The aim is a crystal with a bulk modulus of 240.54 GPa, within 8.00 GPa, chosen from 13 crystals of space group Amm2. Candidates are calculated one by one with PET-OMat-S in UPET 0.3.1.

The table below lists the mean nearest-neighbour distance of every candidate, taken from earlier calculations.

| candidate | mean nearest-neighbour distance (Å) |
|---|---|
| Ni3PdIr2Si3 | 2.33 |
| Zr3HfCN3 | 2.28 |
| In3Ag5 | 2.96 |
| Zr2VRu3Si3 | 2.53 |
| Fe3Pt2Re3 | 2.57 |
| MnWB2 | 2.04 |
| AlGa3SbAsP2 | 2.44 |
| Ba2AlSb | 3.25 |
| CoRu5Si2Ge | 2.36 |
| Al2Co3Cu3 | 2.52 |
| La2AuPt3Sn4 | 2.84 |
| PdPtSi | 2.45 |
| Ca2ZnPt | 2.83 |

I rely on a pattern seen earlier for crystals of space group Amm2: those with a larger mean nearest-neighbour distance mostly show a lower bulk modulus.

For MnWB2, the first candidate, I find 276.31 GPa. The result is too high. The next candidate should have a larger mean nearest-neighbour distance, so I take Zr3HfCN3, with 2.28 Å, and obtain 235.26 GPa. This is close enough to the target of 240.54 GPa, so I stop here with this crystal after two runs.